In this example we want to find the pressure at which the lattice parameter c of ZnGeN2 (P-6m2) comes to 5.2407 Å, within 0.0200 Å. We answer this with calculations using LDA in VASP. Only 0, 4, 8 and 12 GPa are available as settings for the runs, and any answer must be chosen from among them.

To get started, we calculate at 4 GPa and obtain 5.3588 Å. Because the current value is too high, we need to push it the other way. Here a basic physical fact helps: pressure usually shortens the lattice parameters. Following it, we choose 12 GPa and obtain 5.1319 Å.

Using a straight line through the last two points, we estimate that the target lies at about 8.2 GPa. The run at 8 GPa, the nearest available setting, yields 5.2321 Å. The result lies within the tolerance, which means the search is finished. Reaching 5.2407 Å took three runs.